Which of the crystals that contain titanium has the wanted maximum atomic spin moment?

Among 8 crystals that contain titanium, one with a maximum atomic spin moment of 1.5 μB, within 0.1 μB, is wanted. The calculations are done with r2SCAN+rVV10 in VASP, candidate by candidate. The crystal structures were relaxed beforehand with r2SCAN, a different method from the one used for these calculations. The density of states near the Fermi level of each candidate is known from earlier calculations and is listed below.

<table>
<tr><th>candidate</th><th>structure</th><th>DOS within 0.2 eV of the Fermi level (states/eV per atom)</th></tr>
<tr><td>Ti2Nb2Cu5Ag</td><td>P4mm</td><td>0.6</td></tr>
<tr><td>Sr2TiRuO6</td><td>I4/m</td><td>0.2</td></tr>
<tr><td>LaTiAl2O6</td><td>P4/mmm</td><td>0.1</td></tr>
<tr><td>TiTaO4</td><td>Cmmm</td><td>0.4</td></tr>
<tr><td>Ti2Cu5AgW2</td><td>P4mm</td><td>0.4</td></tr>
<tr><td>HfTiCrN3</td><td>Imm2</td><td>0.3</td></tr>
<tr><td>Ti2Ta2Cu5Ag</td><td>P4mm</td><td>0.6</td></tr>
<tr><td>Y3TiO6</td><td>P-62m</td><td>0.4</td></tr>
</table>

In earlier results for crystals that contain titanium, the density of states near the Fermi level and the maximum atomic spin moment mostly move in opposite directions, so a higher density of states near the Fermi level points to a smaller maximum atomic spin moment. This guides the choice.

1. The first candidate is Ti2Cu5AgW2, with a maximum atomic spin moment of 0.3 μB.
2. That is too low. Moving to a lower density of states near the Fermi level, we take Sr2TiRuO6, whose density of states near the Fermi level is 0.2 states/eV per atom. Its result is 1.5 μB.

The search ends here, as this crystal matches what we were looking for.